This workflow searches for the strain along [100] under uniaxial stress that brings the band gap of Na4SeSO8 (F222) to 4.00 eV (tolerance 0.01 eV). Each run is an optB86b-vdW calculation in VASP 6.6.1. All structures were first relaxed with r2SCAN and then used unchanged in the calculations. Calculations can be carried out only at -3.6, -2.4, -1.2 and 0 %, so any answer is restricted to these settings.

A first calculation at 0 % returns 3.97 eV.
With the first run at the limit of the range giving too low a value, the remaining settings all lie on one side of it. Of these, -1.2 % is taken next. The result is 4.00 eV.
With this value inside the tolerance, the workflow finishes.